# Search among crystals that contain gallium for a target band gap

Target: a band gap of 2.03 eV (within 0.05 eV) among 10 crystals that contain gallium. Candidates are calculated one at a time with HSE06@PBE using GPAW. Before these calculations, all structures had been relaxed with r2SCAN.

The candidates and their mean atomic masses, known in advance:

| candidate | structure | mean atomic mass (u) |
|---|---|---|
| Al4Ga2Sb5As | Cm | 77.59 |
| Al2Ga6AsP7 | P3m1 | 47.75 |
| AlGa2P3 | Cc | 43.23 |
| GaAu2BiO4 | P-3m1 | 92.08 |
| Al5GaSbAs3P2 | Cm | 51.09 |
| GaAgO2 | R-3m | 52.40 |
| Ga2HgTe4 | I-4 | 121.49 |
| Al2GaInO6 | R3 | 33.45 |
| Ga2InN3 | R3 | 49.38 |
| Ga5InN6 | P3m1 | 45.62 |

In earlier results for crystals that contain gallium, those whose mean atomic mass is higher mostly have a smaller band gap. The selection follows this rule, restricted to crystals that contain gallium.

First candidate: Ga2HgTe4, giving 1.38 eV. Too low: the search moves to a lower mean atomic mass, choosing Al4Ga2Sb5As (77.59 u). The result is 1.07 eV. Al4Ga2Sb5As goes against the expected trend and lands further from the target. The mean atomic mass alone does not decide, and the search goes on. The next candidate, GaAgO2, has a lower mean atomic mass of 52.40 u and gives 1.88 eV. A linear estimate through the last two points gives a mean atomic mass of about 47.74 u, so Al2Ga6AsP7, at 47.75 u, is next. It yields 2.01 eV. The value lies within the tolerance, so this crystal is the answer to the search.